BaSnO3 (cubic perovskite): transverse strain against strain along [001] under uniaxial stress

We seek the strain along [001] under uniaxial stress at which BaSnO3 (cubic perovskite) has a transverse strain of -0.212 %, to within 0.020 %. The transverse strain is calculated with PBEsol using VASP 6.6.1. Consider only -1, -0.5, +0.5 and +1 %, since runs at any other setting are not possible here.

At -0.5 %, the calculation yields 0.116 %.
With the value too high, the next setting is chosen on the side indicated by the fact that a crystal that is stretched in one direction usually shrinks across it. This is +0.5 %, and the result is -0.113 %.
A linear estimate based on the last two runs gives about +0.93 %. At +1 %, the nearest available setting, the result is -0.224 %.
Since this agrees with the target -0.212 % within the tolerance, the search stops here.